Which pressure gives TiSi5N8 (I-4) the volume per atom we want

What pressure puts the volume per atom of TiSi5N8 (I-4) at 9.969 Å³? Within 0.020 Å³ is good enough. We try settings one by one with GFN1-xTB in tblite. The choices are 0, 3, 6 and 9 GPa. Those are the only settings we can run.

The first run is at 0 GPa, and it gives 10.400 Å³. Our value is too high. Because pressure lowers the volume per atom, the next step is 3 GPa. It gives 10.249 Å³. A linear estimate from the last two runs says about 8.6 GPa. Closest available is 9 GPa. It gives 9.979 Å³. Close enough to 9.969 Å³. We can stop.

Let's put all the runs in one table, first to last.

```
pressure (GPa)  volume per atom (Å³)
0                             10.400
3                             10.249
9                              9.979
```